### The band gap of Al3InSb4 (Pmm2) as a function of biaxial strain in the (100) plane

The question here: at what biaxial strain in the (100) plane does the band gap of Al3InSb4 (Pmm2) reach 1.58 eV, within 0.01 eV? We answer it with TASK calculations in GPAW 26.7.0. The geometries come from an earlier relaxation with PBE. In this set of calculations, runs are possible at -2.25, -1.5, -0.75 and 0 % and nowhere in between.

At 0 %, the first result is 1.68 eV. We started at the edge of the range and landed too high. From here the search can only go one way, so we try −0.75 %. This gives 1.65 eV.

A straight line through the last two runs reaches the target at about −2.50 %. The nearest available setting is −2.25 %, and it gives 1.50 eV. From a linear estimate, the target should lie near −1.45 %. The closest setting available is −1.5 %, giving 1.58 eV. This lands close enough to 1.58 eV, and we stop.